Which of 12 crystals of two elements has a density of 14.940 g/cm³, to within 0.400 g/cm³? The density is obtained candidate by candidate from optB88-vdW calculations in Quantum ESPRESSO. The candidates and their previously known mean atomic mass are as follows.

\begin{tabular}{lrr}
\hline
candidate & structure & mean atomic mass (u) \\
\hline
WN & NiAs type & 98.92 \\
CoSe & NiAs type & 68.95 \\
SnP3 & R-3m & 52.91 \\
MgPd & CsCl type & 65.36 \\
Ta2Mo & I4/mmm & 152.62 \\
ZnAu3 & Cmmm & 164.07 \\
MgAg & CsCl type & 66.09 \\
InN & rock salt & 64.41 \\
MoSi2 & I4/mmm & 50.71 \\
CdAg & CsCl type & 110.14 \\
W2Mo & I4/mmm & 154.54 \\
WN & wurtzite & 98.92 \\
\hline
\end{tabular}

For crystals of two elements, previous results show a higher density in most cases where the mean atomic mass is higher. This relation directs the search.

The search begins with InN, whose density comes out as 8.268 g/cm³. Since the result is too low, CdAg is chosen next for its higher mean atomic mass (110.14 u). Its calculation yields 9.565 g/cm³. The value lies below the target. The search therefore moves to W2Mo, with a higher mean atomic mass of 154.54 u, and obtains 16.080 g/cm³. Joining the two latest results by a straight line gives a mean atomic mass of roughly 146.77 u for the target. Among those left, Ta2Mo (152.62 u) is nearest, and its result is 14.778 g/cm³. With its result inside the tolerance, this crystal is the one sought, and no further candidates are examined.